Finding the strain along [11-20] under uniaxial stress that sets the volume per atom of HgSiPN (P3m1)

The target is a volume per atom of 17.32 Å³ for HgSiPN (P3m1), with a tolerance of 0.01 Å³. The strain along [11-20] under uniaxial stress is varied, and each setting is calculated with rSCAN in VASP 6.6.1. Only the values -1.5, -0.75, 0, +0.75 and +1.5 % can be sampled in the calculations.

We start at -1.5 %. The result is 17.11 Å³. The last value was too low. It is known that stretching a crystal usually gives it more volume. This points to -0.75 % as the next setting. The run gave 17.18 Å³. The last two runs, joined by a straight line, point to about +0.75 %. At +0.75 %, the nearest available setting, the result is 17.32 Å³. The result is within the tolerance, so the search stops. In total we made three runs.